**The density of crystals of two elements and the choice of a suitable crystal**

Among 11 crystals of two elements, one is sought whose density equals 7.56 g/cm³ within 0.20 g/cm³. The candidates are calculated one after the other with PET-OMAD-S in UPET. For each candidate, the already known mean atomic mass is listed below.

| candidate | mean atomic mass (u) |
|---|---|
| Al6Se7 (P2_1/m) | 55.0 |
| KS (P6_3/mmc) | 35.6 |
| ZrIn (Pnma) | 103.0 |
| Mg3As2 (P-3m1) | 44.6 |
| GeO2 (I4_1/amd) | 34.9 |
| SrSi2 (R-3m) | 47.9 |
| TiGe (NiAs type) | 60.2 |
| Mg3P2 (P-3m1) | 27.0 |
| WMo (C2/m) | 139.9 |
| NbO2 (Pbca) | 41.6 |
| BaO (zinc blende) | 76.7 |

Among crystals of two elements, a higher mean atomic mass has in earlier results mostly gone with a higher density, and the search is guided accordingly.

The first crystal calculated is Mg3As2, with a result of 3.53 g/cm³.

As the value falls short of the target, the next candidate should have a higher mean atomic mass. This is BaO, at 76.7 u, which gives 4.96 g/cm³.

The last two results, joined by a straight line, point to a mean atomic mass of about 135.1 u. The nearest candidate left is WMo (139.9 u), which gives 14.96 g/cm³.

A straight line through the last two results puts the target at a mean atomic mass of about 93.1 u. Of the crystals left, ZrIn comes nearest, with 103.0 u. It gives 7.65 g/cm³.

This crystal therefore satisfies the condition, and the search ends after four runs.